The 13 candidates are crystals that contain titanium, and the aim is a density of 6.78 g/cm³ within 0.20 g/cm³. Calculations use PET-OMat-S in UPET, one candidate per run. The mean atomic mass of each candidate is already known and is listed below.

| candidate | structure | mean atomic mass (u) |
|---|---|---|
| BaTiO3 | C222_1 | 46.64 |
| Ti4CN3 | C2/m | 30.69 |
| KTiSe2 | R3m | 61.23 |
| TiPtSn | half-Heusler | 120.55 |
| Ti4Si3Ge | R3 | 43.54 |
| Ti2NbPt | Heusler | 95.93 |
| TiNbAl5Mo | P4/mmm | 46.45 |
| Ti2Ge | P-62m | 56.12 |
| TiTaCo6 | P-6m2 | 72.80 |
| TiTaSi | P-62m | 85.63 |
| Ti2AlAg | I4/mmm | 57.65 |
| MgZr2TiBi2 | Immm | 112.10 |
| Zr2TiWSi4 | Pm | 65.81 |

Among crystals that contain titanium, a higher mean atomic mass has mostly gone with a higher density in earlier results. The choice is guided by this.

Ti2Ge is calculated first. Its density comes out as 5.68 g/cm³.

Below target, so the next candidate has a higher mean atomic mass: Zr2TiWSi4 at 65.81 u, giving 6.80 g/cm³.

The target of 6.78 g/cm³ is met by this crystal. The search is complete after two runs.